The question is which share of Ge replaced by Si brings the formation energy of Ge3C2 (Imm2) to 0.48 eV/atom, within 0.03 eV/atom. Each run uses PBEsol in VASP. Runs can be made at 0, 16.7, 66.7, 83.3 and 100 % and at no other settings.

Starting at 83.3 % gives -0.01 eV/atom. That is too low, and one run does not show which way to go. A second run at 66.7 % gives 0.11 eV/atom. On a straight line through the last two points, the target lies at about 16 %. A run at the nearest setting, 16.7 %, gives 0.37 eV/atom. Not far enough yet. Continuing to 0 % gives 0.48 eV/atom. That meets the target of 0.48 eV/atom within tolerance. The search stops here, after four runs.